Ti2TaNbN4 (R3m): reaching a target mean nearest-neighbour distance by varying the biaxial strain in the (0001) plane

Search for Ti2TaNbN4 (R3m): at what biaxial strain in the (0001) plane is the mean nearest-neighbour distance equal to 2.1212 Å, within 0.0006 Å? Each run is a PET-OMAD-S calculation in UPET 0.3.1. Runs are available only at -1.6, -0.8, 0, +0.8 and +1.6 %.

Starting at 0 % gives 2.1250 Å.

The value is too high, and stretching a crystal usually moves its atoms apart. So -0.8 % comes next. It gives 2.1215 Å.

That is close enough to 2.1212 Å. Search done after two runs.